Selecting among crystals that contain carbon a crystal with a chosen density

Our question is which of 9 crystals that contain carbon has a density equal to 5.5 g/cm³, within a tolerance of 0.2 g/cm³. We answer it by calculating one candidate at a time, with TPSS in VASP 6.6.1. Before we begin, we collect the known values of mean atomic mass for all candidates in a table.

| candidate | structure | mean atomic mass (u) |
|---|---|---|
| GeSiC2 | Pmm2 | 31 |
| ZrHf2AsC | R3m | 107 |
| TaSi2C3 | P3m1 | 46 |
| MoSiC2 | P-4m2 | 37 |
| Nb2V3WC3 | R3 | 62 |
| ZrSiC2 | P6_3mc | 36 |
| Al4CO4 | Cmc2_1 | 20 |
| YC6 | Pm-3m | 23 |
| TiSi2C3 | P6_3mc | 23 |

For crystals that contain carbon, earlier results suggest a simple rule: where the mean atomic mass is higher, the density is mostly higher as well. We let this rule guide the search. The first candidate is TaSi2C3, with a calculated density of 6.5 g/cm³. The result exceeds the target. Following the rule of thumb, we move to a lower mean atomic mass and calculate ZrSiC2, whose mean atomic mass is 36 u. The result is 4.5 g/cm³. A linear estimate from the last two results suggests a mean atomic mass of roughly 41 u. Among those left, MoSiC2 is the nearest, at 37 u. Its result is 5.2 g/cm³. After three runs, the search can be brought to a close. The results so far, read together with the guiding rule, place the mean atomic mass of the wanted crystal between 37 u and 46 u. None of the candidates not yet tried lies in this interval. The nearest value obtained was that of MoSiC2, at 5.2 g/cm³.